## Identification of a crystal with the required surface energy among films with (111) faces

The surface energy is calculated with LDA in VASP for one candidate at a time, until one of 16 films with (111) faces gives 1.12 J/m² within 0.10 J/m². For each candidate, the mean nearest-neighbour distance from previous calculations is shown in the table below.

\begin{tabular}{lrrr}
\hline
candidate & crystal structure & film & mean nearest-neighbour distance (Å) \\
\hline
FeNi3(111) & Cu3Au type & 8.0 Å & 2.39 \\
YSn3(111) & Cu3Au type & 5.3 Å & 3.18 \\
Ru(111) & fcc & 13.0 Å & 2.60 \\
Ag2O(111) & Pn-3m & 10.7 Å & 2.01 \\
CoSi2(111) & fluorite & 6.1 Å & 2.26 \\
Ni(111) & fcc & 7.9 Å & 2.40 \\
PtSn2(111) & fluorite & 15.1 Å & 2.75 \\
LuMg3(111) & Cu3Au type & 10.4 Å & 3.10 \\
Au(111) & fcc & 11.7 Å & 2.86 \\
NiSi2(111) & fluorite & 15.6 Å & 2.30 \\
Sn(111) & fcc & 8.2 Å & 3.15 \\
LuIn3(111) & Cu3Au type & 5.2 Å & 2.98 \\
Mg3Cd(111) & Cu3Au type & 7.5 Å & 3.06 \\
InPd3(111) & Cu3Au type & 6.8 Å & 2.74 \\
W(111) & bcc & 10.1 Å & 2.57 \\
Na2Te(111) & antifluorite & 12.3 Å & 3.06 \\
\hline
\end{tabular}

Among films with (111) faces, a larger mean nearest-neighbour distance has mostly been found together with a lower surface energy in earlier calculations, and the search is guided accordingly. The first candidate is Ru(111), with a surface energy of 2.92 J/m². Too high. A larger mean nearest-neighbour distance is chosen next, that of Sn(111) (3.15 Å), which yields 0.48 J/m². The linear estimate based on the last two results is a mean nearest-neighbour distance of 3.01 Å. LuIn3(111), with 2.98 Å, is the closest candidate left, and 0.96 J/m² is obtained. A straight line through the last two points meets the target at a mean nearest-neighbour distance of about 2.92 Å. The nearest remaining crystal is Au(111) (2.86 Å), which gives 1.14 J/m². The search among the crystals ends here, since this one fulfils the condition.